### Setting the in-plane stress of In4Sb2PN (R3m) through the biaxial strain in the (0001) plane

Which biaxial strain in the (0001) plane gives In4Sb2PN (R3m) an in-plane stress of -1.18 GPa, within 0.30 GPa? Runs with PBEsol in VASP settle the question. Calculations are available only at the following settings: -3, -1.5, +1.5 and +3 %.

The first run, at -3 %, gives -2.77 GPa. The result is too low, and because more stretching needs more tensile stress, the next setting is -1.5 %. It yields -1.36 GPa. The result meets the target of -1.18 GPa within the tolerance, so no further run is needed. The search took two runs.